Target transverse strain for MnCo5Ni4 (P3m1) through adjustment of the strain along [1-100] under uniaxial stress

For MnCo5Ni4 (P3m1), we search for the strain along [1-100] under uniaxial stress that brings the transverse strain to -0.38 % within 0.07 %. Each run is a PET-OMat-S calculation in UPET 0.3.1. Keep in mind that calculations can be run only at -3, -1.5, +1.5 and +3 %, so the answer has to be one of these settings.

A first run at -3 % yields 0.72 %.

The result so far is too high, and a crystal that is stretched in one direction usually shrinks across it. On that basis the search continues with +1.5 %, which returns -0.38 %. This meets the target of -0.38 % within the tolerance, so no further runs are needed.